The goal here is to find, among 15 crystals that contain lanthanum, a crystal with a band gap of 0.49 eV, within 0.10 eV. Each candidate is calculated separately with PBE in Quantum ESPRESSO 7.5. Earlier calculations give the formation energy for every candidate, as shown in the following table.

```
candidate          formation energy (eV/atom)
La2SnPbO6 (R-3)                        −2.320
LaRhGe3 (I4mm)                         −0.763
La2Sb (I4/mmm)                         −0.909
La4BiSb (I4mm)                         −0.825
La2CuSi (P4/mmm)                       −0.326
LaY2S3 (Immm)                          −2.063
La3ReO8 (Cmcm)                         −2.818
LaCuSeO (P4/nmm)                       −2.004
RbLaZrHfO6 (Amm2)                      −3.216
LaScO3 (Pnma)                          −3.511
LaAgPbSb (P4/nmm)                      −0.501
LaSc2BiO6 (R32)                        −2.868
LaScNb2O8 (C2)                         −3.043
LaNiBN (P4/nmm)                        −0.941
CaLaScO4 (I4mm)                        −3.228
```

For crystals that contain lanthanum, a higher formation energy has mostly gone together with a smaller band gap in earlier results, and this helps us decide which candidate to try.

The search starts with LaScO3, which gives 3.97 eV. Too high. The next choice is LaNiBN, with a higher formation energy of −0.941 eV/atom, and it yields 0.00 eV. The value lies below the target. We therefore choose a crystal with a lower formation energy, namely LaCuSeO (−2.004 eV/atom), which gives 1.49 eV. After three runs, the search ends without a match. From the results so far and the rule that guided the search, the crystal we are looking for should have a formation energy between −2.004 eV/atom and −0.941 eV/atom. However, none of the untried candidates falls in that range. The closest result was that of LaNiBN, at 0.00 eV.